# Screening of crystals of space group Pm that contain phosphorus for a given formation energy

We looked for a formation energy of -0.464 eV/atom, within 0.020 eV/atom, among 15 crystals of space group Pm that contain phosphorus. One candidate at a time was calculated with PBE in VASP 6.6.1.

The volume per atom of each candidate is known from earlier calculations and is listed below.

```
candidate,volume per atom (Å³)
Si4GeSnP8,22.35
Ga4In2As5P,25.12
Ga4SbAs2P,24.45
AlGaBP3,17.54
In6SbAs4P,30.17
In3BP4,22.16
In4SbAs2P,30.41
MnFe3P2,11.29
MnCr2P3,12.19
Al4SbAs2P,24.34
In3BiAsP,31.72
Li10PNCl4,16.25
MnCo4W3P4,12.04
Al6SbAs2P3,23.12
Al5GaSb2As3P,25.16
```

The search is guided by a trend seen in earlier results for crystals of space group Pm that contain phosphorus. In these, a larger volume per atom is mostly accompanied by a higher formation energy.

1. The first candidate was Ga4In2As5P, with a formation energy of -0.302 eV/atom.
2. Since the value was above the target, we chose a crystal with a smaller volume per atom. The choice was In3BP4, at 22.16 Å³, which gave -0.032 eV/atom.
3. For In3BP4, the result went in the wrong direction. The volume per atom alone therefore does not settle the outcome. To lower the result, the next candidate needed a smaller volume per atom. MnCo4W3P4, with 12.04 Å³, gave -0.484 eV/atom.

It is therefore the crystal that was looked for. The search required three runs.